## Determination of the thickness of a film with (10-10) faces required for a target minimum direct gap in ZnSe (wurtzite)

The thickness of a film with (10-10) faces at which the minimum direct gap of ZnSe (wurtzite) reaches 1.660 eV, within 0.030 eV, was determined from PBE calculations performed with GPAW. The available settings are restricted to 3.5, 7, 10.5 and 14 Å.

A value of 1.546 eV resulted from the initial run at 14 Å.

The first run was performed at an end of the range of settings and fell short of the target. The remaining candidates therefore lay on one side only, and the calculation was repeated with 7 Å, giving 1.825 eV.

With the target between the values obtained at 7 Å and 14 Å, the setting 10.5 Å was tried next, giving 1.651 eV.

This result agrees with the target within the tolerance, so that no further runs were required.